## Screening crystals that contain indium for one particular volume per atom

Here are 10 crystals that contain indium. We want one whose volume per atom comes to 27.9 Å³, within 0.6 Å³. Candidates are calculated one after another with AM05 in SIESTA 5.4.2. For every candidate, the mean atomic mass is already known:

```json
[
  {"candidate": "Al2GaIn5Sb2P6 (Pm)", "mean atomic mass (u)": 70},
  {"candidate": "CaIn2Te4 (I-4)", "mean atomic mass (u)": 111},
  {"candidate": "In3As2P (P3m1)", "mean atomic mass (u)": 88},
  {"candidate": "InF3 (ReO3 type)", "mean atomic mass (u)": 43},
  {"candidate": "Ga3In5S8 (C2)", "mean atomic mass (u)": 65},
  {"candidate": "Sc6In2CN (Fm-3m)", "mean atomic mass (u)": 53},
  {"candidate": "In2SbAs (R3m)", "mean atomic mass (u)": 107},
  {"candidate": "AlIn3Pd2 (Cmmm)", "mean atomic mass (u)": 97},
  {"candidate": "Sc2GaInO6 (R-3)", "mean atomic mass (u)": 37},
  {"candidate": "InCd2AuSe4 (I-42m)", "mean atomic mass (u)": 107}
]
```

For crystals that contain indium, the mean atomic mass and the volume per atom tend to rise together. Earlier results show that a higher mean atomic mass mostly means a larger volume per atom. The search follows that hint. Starting with Al2GaIn5Sb2P6, we get 26.0 Å³. That is too low, so the next candidate should have a higher mean atomic mass. The choice is In3As2P, whose mean atomic mass is 88 u. It gives 27.9 Å³. The result for In3As2P is 27.9 Å³, which meets the target of 27.9 Å³. The search needed two runs.